The task is to find, among 17 crystals of four elements, a crystal whose minimum direct gap is 1.03 eV to within 0.10 eV. Candidates are computed one by one with PBEsol in VASP.

We already have the formation energy for each candidate from previous calculations:

\begin{tabular}{lr}
\hline
candidate & formation energy (eV/atom) \\
\hline
Ba2In2HgO6 (R-3m) & -1.44 \\
Mg2CdSeS2 (Cmc2\_1) & -1.11 \\
Rb2Ge2Br3Cl3 (P-4m2) & -1.27 \\
CaZr2PbO6 (Amm2) & -2.95 \\
NaAsIN (R3m) & -0.03 \\
BaCdFeH6 (F-43m) & -0.19 \\
Sc3Al2InN6 (P31m) & -1.36 \\
Y8Te3SO8 (P4/mmm) & -3.08 \\
Hf2SiGeO8 (I-4) & -3.00 \\
Li2Be2SbAs (P-6m2) & -0.26 \\
AgGeBO4 (I-4) & -1.62 \\
ScAlGa2S6 (R3) & -1.01 \\
Ba2ZnWO6 (Fm-3m) & -2.57 \\
Sr2AlSbO6 (Fm-3m) & -2.66 \\
LaInAu2O4 (C2/m) & -1.57 \\
BaSc2ZrO6 (I-42m) & -3.28 \\
SrNb2Pb3O9 (P-3m1) & -2.18 \\
\hline
\end{tabular}

In earlier results for crystals of four elements, candidates with a higher formation energy have mostly had a smaller minimum direct gap, which points the search in a useful direction.

The search begins with Li2Be2SbAs, which gives 1.38 eV. The result lies above the target. We therefore move to NaAsIN, with a higher formation energy of -0.03 eV/atom, and obtain 1.07 eV. That matches 1.03 eV within the tolerance, so this crystal is the one sought, found after two runs.